Here we search for the share of In replaced by Al that brings the bulk modulus of In3AsP2 (Cm) to 69.92 GPa within 0.80 GPa, using PET-MAD-S 1.6+D3(BJ) in UPET. Our choice is restricted to 0, 33.3, 50, 83.3 and 100 %, because these are the only settings at which a run can be done.

Our first calculation is at 83.3 %. It gives 75.93 GPa. That is too high, and from a single run we cannot tell which way to go. A second run at 33.3 % gives 68.12 GPa. The linear estimate from the two latest results is about 45 %. The closest setting to that is 50 %, which gives 70.25 GPa. This is close enough to 69.92 GPa, so the search is complete after three runs.